Among 15 crystals that contain strontium, a crystal with an elastic constant C11 of 125.25 GPa, within 10.00 GPa, was sought. Candidates were calculated one after another using PBE in CP2K 2026.2.

For each candidate, formation energy was available from earlier calculations and is shown here.

```
candidate	structure	formation energy (eV/atom)
SrHfSe3	cubic perovskite	-1.4621
SrLi3GaTe4	P-43m	-0.7504
SrSnO3	cubic perovskite	-2.0304
SrSi2	P6/mmm	-0.2408
SrLi3AlTe4	P-43m	-0.7984
SrIn2Si2	I4/mmm	-0.0594
Sr2AsH	P4/mmm	-0.8586
SrCuSb	half-Heusler	-0.5223
SrZrO3	cubic perovskite	-3.2607
SrHfO3	cubic perovskite	-3.4274
SrTe2	Pa-3	-1.1071
Sr2TiPbO6	P4/mmm	-2.3058
SrTiO3	cubic perovskite	-3.1546
SrLi3ScTe4	P-43m	-1.0190
SrSi2	CdI2 type	-0.3169
```

Candidates were picked using a trend seen in earlier results for crystals that contain strontium, where those with a higher formation energy mostly showed a lower elastic constant C11.

Starting with SrZrO3, the result was 311.73 GPa.

The result was above the target, so the next candidate had a higher formation energy. This was SrHfSe3 (-1.4621 eV/atom), which gave 121.15 GPa.

The candidate SrHfSe3 gave 121.15 GPa, which met the target, and the search stopped after two runs.